# Search among crystals of space group Cm that contain nitrogen for a target minimum direct gap

This section records a search among 10 crystals of space group Cm that contain nitrogen for one with a minimum direct gap of 3.50 eV, within 0.09 eV. Each candidate was calculated in turn with PBE0 in VASP 6.6.1. All calculations start from structures that I relaxed earlier with PBEsol. The known mean atomic mass of the candidates is as follows.

| candidate | mean atomic mass (u) |
|---|---|
| ScGaInN3 | 45 |
| ScAl4GaN6 | 26 |
| HfSiN2O | 50 |
| YScGaN3 | 41 |
| YScAl4N6 | 27 |
| ScAlInN3 | 38 |
| ScAl4InN6 | 29 |
| GaInB2N4 | 33 |
| ScGaB2N4 | 24 |
| AlGaB2N4 | 22 |

For crystals of space group Cm that contain nitrogen, earlier results indicate that a higher mean atomic mass mostly goes with a smaller value of minimum direct gap, and I chose the candidates with this in mind.

A first run for ScGaB2N4 gives 4.24 eV. Since the result is too high, the next candidate has a higher mean atomic mass. I chose GaInB2N4 (33 u), which gives 3.94 eV. A straight line through the last two results puts the target at a mean atomic mass of about 46 u. Of the remaining candidates, ScGaInN3 comes closest (45 u), and it gives 3.23 eV. The linear estimate from the last two results is a mean atomic mass of about 40 u. Among the remaining crystals, YScGaN3 with 41 u is nearest, and its result is 3.52 eV. This crystal meets the target of 3.50 eV, and I ended the search here.